Which of 13 crystals of three elements has a longitudinal speed of sound of 5.9 km/s, within 0.2 km/s? The longitudinal speed of sound is calculated with r2SCAN in the unnamed plane-wave code, one candidate at a time.

Earlier calculations already provide the volume per atom for each candidate. These values are:

| candidate | structure | volume per atom (Å³) |
|---|---|---|
| Sc2GeO5 | C2/c | 12.69 |
| NaCoO2 | R-3m | 9.28 |
| TiAlIr | I4mm | 14.86 |
| Ga3AsP2 | Imm2 | 21.04 |
| Al2NiPt5 | I4/mmm | 14.21 |
| Al3CuAg | P3m1 | 16.07 |
| WMoC | I-4m2 | 12.30 |
| ZnCdSb4 | F222 | 29.92 |
| NbMoSi | P3m1 | 16.59 |
| PtTeS | F-43m | 25.18 |
| PtRuW2 | Pmm2 | 14.95 |
| AlGa2Sb3 | C222_1 | 29.06 |
| BeSeO4 | I-4 | 12.86 |

The search draws on a trend seen earlier for crystals of three elements: a larger volume per atom mostly comes with a lower longitudinal speed of sound.

For NaCoO2, the first candidate, the longitudinal speed of sound comes out at 7.7 km/s. That is too high, so a crystal with a larger volume per atom comes next: NbMoSi, with a volume per atom of 16.59 Å³. It gives 5.8 km/s. With this result the crystal in question is found, after two runs.